Adjusting share of Bi replaced by Sb to reach a set density for YBi (rock salt)

For YBi (rock salt), the share of Bi replaced by Sb giving a density of 6.652 g/cm³ within 0.100 g/cm³ is sought by calculation (r2SCAN, the unnamed code). Runs can be set up at 0, 25, 50, 75 and 100 %. Intermediate settings are not possible.

Run 1, at 75 %, gives 6.369 g/cm³. Too low. One run does not show which way to go, so a second run at 50 %: 6.872 g/cm³. Search ended without a match. The results for 50 % and 75 %, which are neighbouring settings, lie on either side of 6.652 g/cm³, both outside tolerance. 50 % is closest at 6.872 g/cm³. Interpolated setting for the target: about 61 %.